The question is which of 9 crystals of two elements reaches a minimum direct gap of 0.97 eV, give or take 0.20 eV. Each candidate gets its own r2SCAN calculation in GPAW. Before any of this, the crystal structures were relaxed using r2SCAN+rVV10. We start from the mean atomic mass of each candidate, which is already known:

| candidate | structure | mean atomic mass (u) |
|---|---|---|
| MoTe2 | P6_3/mmc | 117 |
| SnS | Pnma | 75 |
| CsF | rock salt | 76 |
| GaN | P-6m2 | 42 |
| GeSe | Pnma | 76 |
| BN | P-6m2 | 12 |
| B2O3 | R-3c | 14 |
| PbSe | P6_3mc | 143 |
| GeH4 | C2/c | 15 |

Here's a helpful pattern: among crystals of two elements, the mean atomic mass and the minimum direct gap tend to move in opposite directions. A higher mean atomic mass mostly means a smaller minimum direct gap. We begin with SnS and get a minimum direct gap of 1.29 eV. Too high. Next is CsF, whose mean atomic mass is higher at 76 u, and it gives 6.17 eV. So CsF took us further from the target, even though mean atomic mass said otherwise. Mean atomic mass is only a rough guide, and the search continues. Since the result is above the target, we pick PbSe with its higher mean atomic mass of 143 u. That gives 0.22 eV. Too low. Next is MoTe2, whose mean atomic mass is lower at 117 u, and it gives 1.07 eV. That matches the target of 0.97 eV within the tolerance, so this crystal is the one we wanted.